For CaSe (rock salt), we search for the thickness of a film with (001) faces that gives an electron affinity of 2.65 eV within 0.01 eV, calculating each setting with PBEsol in VASP. Keep in mind that calculations are available only at 5.9, 8.8, 11.8 and 14.7 Å, so the answer has to be one of these settings.

Starting at 14.7 Å, we find 2.77 eV. Result of the first run, at an extreme setting: too high. Settings on one side are therefore excluded, and 8.8 Å is run next. It gives 2.65 eV. That is close enough to the target of 2.65 eV, and the search ends after two runs.